# Tuning the lattice parameter a of InPd (CsCl type) by pressure

This experiment determines, with rSCAN in VASP 6.6.1, the pressure at which InPd (CsCl type) has a lattice parameter a within 0.003 Å of 3.236 Å. Only the settings 0, 2.5, 5, 7.5 and 10 GPa are available for the calculations.

First setting: 0 GPa. Result: 3.271 Å. The current result is too high. It is known that pressure usually shortens the lattice parameters, so the search moves to 2.5 GPa, where the value is 3.252 Å. Drawing a straight line through the two latest results puts the target near 4.6 GPa, so the next run is at 5 GPa. It gives 3.235 Å. The result agrees with the target of 3.236 Å to within the tolerance, so the search is complete after three runs.